Crystals of four elements screened for a given mean nearest-neighbour distance

Among 10 crystals of four elements, we looked for a crystal with a mean nearest-neighbour distance of 2.79 Å, within 0.05 Å. Each candidate was calculated separately with PBE in GPAW 26.7.0. Before the search, the mean atomic mass of every candidate was already known. The values are listed here.

```
candidate     structure  mean atomic mass (u)
Ti2WSnS8           C2/m                    55
Ti2ZnNiO6            R3                    32
HfSi2GeO8         I-4m2                    36
NbGe2Pb2C          P3m1                   111
ScGeSbTe4          Cccm                   107
Cs4SnPCl3         P-6m2                    88
TaNbV2O10            Pm                    38
Ba2ZnTeO6         Fm-3m                    56
TaNb2VO10            Pm                    41
Cu6Hg3As4S12         R3                    67
```

Earlier results for crystals of four elements showed that those with a higher mean atomic mass mostly had a larger mean nearest-neighbour distance, and this guided the choice of candidates.

The search began with TaNbV2O10. Its mean nearest-neighbour distance was calculated as 1.78 Å. With the result too low, we chose Cs4SnPCl3, whose mean atomic mass of 88 u was higher. Its calculation gave 3.32 Å. The last two results, joined by a straight line, suggested a mean atomic mass of about 71 u. The next run was therefore for Cu6Hg3As4S12, at 67 u, and gave 2.34 Å. After three runs, the search was stopped. The results and the search rule placed the mean atomic mass of the wanted crystal between 67 u and 88 u, and no remaining candidate had a value there. Of the crystals computed, Cu6Hg3As4S12 came closest, with 2.34 Å against the target of 2.79 Å.